This page records a search among 16 crystals of three elements for a density of 4.812 g/cm³ (tolerance 0.300 g/cm³). Calculations were done one by one with TM in VASP.

I had the mean atomic mass for every candidate beforehand. Here it is:

\begin{tabular}{lrr}
\hline
candidate & structure & mean atomic mass (u) \\
\hline
ZrTaSi & P4/nmm & 100 \\
ScTaN2 & P6\_3/mmc & 63 \\
LiAlC & half-Heusler & 15 \\
Zn3PbTe4 & Pm-3m & 114 \\
CaNi2Ge2 & I4/mmm & 61 \\
NbVN2 & Pmm2 & 43 \\
MoSiGe & F222 & 66 \\
MgWO4 & P2/c & 45 \\
ZrSiO4 & I4\_1/amd & 31 \\
ScVO4 & Cmcm & 27 \\
TaSiGe & F222 & 94 \\
LuWO4 & Cmmm & 70 \\
NiPdO2 & R-3m & 49 \\
LaZnSi & P6\_3/mmc & 77 \\
TaMoN2 & P-6m2 & 76 \\
NbPtRu2 & P4/mmm & 123 \\
\hline
\end{tabular}

Earlier results for crystals of three elements show that those with a higher mean atomic mass mostly have a higher density. I used this to guide the choice.

I started with NbVN2, which gives 7.330 g/cm³. Since the result is above the target, I picked LiAlC, with a lower mean atomic mass of 15 u. Its result is 2.638 g/cm³. By a straight line through the two latest results, the target lies near a mean atomic mass of 28 u. So next is ScVO4, at 27 u: 3.395 g/cm³. Since the result is below the target, I picked ZrSiO4, with a higher mean atomic mass of 31 u. Its result is 4.605 g/cm³. That matches the target of 4.812 g/cm³ within the tolerance, so this crystal is the one, found after four runs.